At which strain along [0001] under uniaxial stress does the mean nearest-neighbour distance of Y2InN3 (P-3m1) come to 2.425 Å, within 0.001 Å? Calculations with PBE in Quantum ESPRESSO 7.5 answer this. Runs are available only at the following settings: -2, -1, 0, +1 and +2 %.

The first run, at −1 %, gives 2.410 Å. So far the result is too low. It is known that stretching a crystal usually moves its atoms apart, which points the search toward +1 %. That run gives 2.420 Å. The last two runs, joined by a straight line, give an estimate of about +2.0 %. The next run therefore goes to +2 %, the nearest available setting, giving 2.425 Å. That falls within the tolerance, which completes the search in three runs.